Search over pressure for Sc2V2CuPt (P4/mmm). Goal: density 8.03 g/cm³ ± 0.03 g/cm³. Each run uses PBEsol in VASP 6.6.1. Runs are available only at 0, 4, 8 and 12 GPa.

Starting at 12 GPa, the calculation gives 8.46 g/cm³. Current result: too high. Because pressure raises the density, the search moves to 8 GPa. Result: 8.26 g/cm³. The last two runs, joined by a straight line, put the target near 3.4 GPa. The run at 4 GPa, the closest setting available, gives 8.05 g/cm³. This is within tolerance. The search ends.